Searching crystals of three elements for a target band gap

Which of 10 crystals of three elements had a band gap of 2.7 eV, within 0.1 eV? To find out, we calculated the band gap of one candidate at a time, using PBE+D3(BJ) in CP2K. The structures used here came from an earlier relaxation with PBE. For every candidate, the mean atomic mass was known in advance. It is given in the table below.

```
candidate,mean atomic mass (u)
Ga4SbAs3 (P-43m),78.18
CsGaS2 (C2/c),66.69
GaTl3Au2 (Fmm2),179.47
In2CdSe4 (I-42m),93.99
SiGeO4 (P2/c),27.45
LaGaSe3 (Imma),89.11
CsK3Cl4 (R-3m),49.00
LaGaSe3 (R3c),89.11
AgAu3S2 (C2/m),127.15
Al4SbAs3 (P-43m),56.81
```

Our choice was guided by earlier results for crystals of three elements. In those, a higher mean atomic mass had mostly come with a smaller band gap.

We began with LaGaSe3 (R3c) and obtained a band gap of 1.6 eV.

Since the value was too low, the next candidate needed a lower mean atomic mass. We took Al4SbAs3 (56.81 u), which gave 0.7 eV.

With Al4SbAs3 the value went the wrong way, even though the rule of thumb said otherwise. The mean atomic mass was clearly not the only factor. We kept searching. We were below the target. Following the rule of thumb, we tried SiGeO4, whose mean atomic mass of 27.45 u is lower. The result was 2.7 eV.

That was close enough, and we had found the crystal we were after.